The question is which of 10 elemental crystals reaches a product of resistivity and mean free path of 9.983 ×10⁻¹⁶ Ω m² within 0.200 ×10⁻¹⁶ Ω m². Calculations with AM05 in SIESTA 5.4.2 address one candidate at a time. For each candidate, the volume per atom is already available from earlier calculations. Values are listed below.

| candidate | structure | volume per atom (Å³) |
|---|---|---|
| Al | I4/mmm | 15.91 |
| Li | fcc | 20.13 |
| Hf | fcc | 21.52 |
| Ag | fcc | 16.83 |
| Ti | fcc | 16.82 |
| Y | hcp | 31.62 |
| Pd | fcc | 14.38 |
| Zr | fcc | 22.43 |
| Al | fcc | 15.82 |
| Cu | fcc | 11.18 |

Earlier results for elemental crystals show that those with a larger volume per atom mostly have a larger product of resistivity and mean free path. This guides the choice of candidates.

Candidate 1, Al (I4/mmm): product of resistivity and mean free path 5.111 ×10⁻¹⁶ Ω m². That is too low. Next comes a crystal with a larger volume per atom: Zr, at 22.43 Å³. It gives 5.722 ×10⁻¹⁶ Ω m². Below target. Y, whose volume per atom is larger at 31.62 Å³, gives 9.982 ×10⁻¹⁶ Ω m². This crystal satisfies the search for 9.983 ×10⁻¹⁶ Ω m². Total: three runs.